**A search over the biaxial strain in the (010) plane for a target density of W3MoS8 (Imm2)**

This search targets a density of 7.207 g/cm³ (within 0.010 g/cm³) for W3MoS8 (Imm2) by varying the biaxial strain in the (010) plane. All runs use GFN1-xTB in tblite. For this question I was limited to 0, +0.75, +1.5 and +2.25 %.

A first calculation at 0 % results in 7.290 g/cm³. At this point my result was too high. It is known that stretching a crystal usually lowers its density, so the next setting I chose was +1.5 %, and it yielded 7.113 g/cm³. The last two runs, joined by a straight line, put the target at roughly +0.70 %. At +0.75 %, the nearest available setting, I find 7.202 g/cm³. The result agrees with 7.207 g/cm³ within the tolerance, which concluded the search. In total I made three runs.